### Selection of a crystal with a given electron affinity from a set of films with (110) faces that contain oxygen

Which of 11 films with (110) faces that contain oxygen has an electron affinity of 1.6 eV, to within 0.1 eV, is determined by calculating one candidate after another with HSE06 in VASP 6.6.1. The structures used here were obtained from a previous relaxation with PBE. The following table lists the band gap of the candidates as determined in earlier calculations.

| candidate | crystal structure | film | band gap (eV) |
|---|---|---|---|
| GeSnO4(110) | I4_1md | 4.7 Å | 3.514 |
| TiO2(110) | I4_1/amd | 6.7 Å | 3.607 |
| SiO2(110) | rutile | 12.0 Å | 5.632 |
| Ge2N2O(110) | Imm2 | 11.8 Å | 2.978 |
| CdO(110) | zinc blende | 7.3 Å | 1.751 |
| MgO(110) | – | 10 Å, Mg at the surface | 3.430 |
| BiVO4(110) | I4_1/amd | 5.2 Å | 4.654 |
| MgCO3(110) | Pnma | 9.4 Å | 5.855 |
| MgZnO2(110) | P4/mmm | 6.4 Å | 2.690 |
| SiCO4(110) | C222_1 | 4.5 Å | 8.333 |
| Mg5Zn2O7(110) | – | 10 Å, Zn at the surface | 2.649 |

The choice of the next candidate was guided by earlier results for films with (110) faces that contain oxygen, according to which the electron affinity mostly falls as the band gap rises. A first calculation is performed for BiVO4(110) and yields an electron affinity of 4.2 eV. With the result above the target, SiCO4(110) is selected next for its larger band gap of 8.333 eV. This yields 1.7 eV. This crystal is thus the one sought, and no further candidates were calculated. In total, two runs were made.